The aim is to find the pressure at which Sb2CO5 (Imm2) has a lattice parameter c of 12.954 Å, to within 0.010 Å. Each trial setting is calculated with LDA using SIESTA. Runs are available at 0, 1.5, 3 and 4.5 GPa and at no other settings.

Starting at 0 GPa, we get a result of 13.130 Å. The value obtained so far is too high. Since pressure usually shortens the lattice parameters, the next run uses 3 GPa, which gives 12.949 Å. The result is close enough to the target of 12.954 Å, and no further runs are needed. An interpolation between the runs suggests that the value would be exactly 12.954 Å at about 2.92 GPa.